This section finds the biaxial strain in the (001) plane that gives CdF2 (rutile) an in-plane stress of 1.1 GPa, within 0.2 GPa. All runs used PET-MAD-S 1.6 as implemented in UPET. Only -2.4, -1.2, +1.2 and +2.4 % are available as settings for the runs.

At -1.2 %, the result is -1.1 GPa.

It is known that more stretching needs more tensile stress. The result so far was too low, so the next setting was +1.2 %. This gave 1.0 GPa.

The result is close enough to 1.1 GPa, so no further runs were needed.